Find the biaxial strain in the (10-10) plane that brings the maximum zone-centre phonon frequency without LO shift of Ag (hcp) to 184.9 cm⁻¹ within 2.0 cm⁻¹. Calculations use optB88-vdW in SIESTA. We may carry out runs at -1.2, 0, +1.2 and +2.4 % and at no intermediate or additional settings.

At +1.2 % the result is 175.0 cm⁻¹. Since the result falls short of the target and one run gives no direction, we next try +2.4 % and obtain 164.4 cm⁻¹. A linear estimate from the last two runs puts the target near +0.1 %. We take the closest setting, 0 %, and obtain 181.5 cm⁻¹. Right direction, but not far enough. The next run, at -1.2 %, gives 190.8 cm⁻¹. Neither -1.2 % nor 0 % gives a result within the tolerance, although the target of 184.9 cm⁻¹ lies between them and no setting exists in between. The closest result is that of 0 %, namely 181.5 cm⁻¹. A straight line through the two results meets the target at about -0.4 %.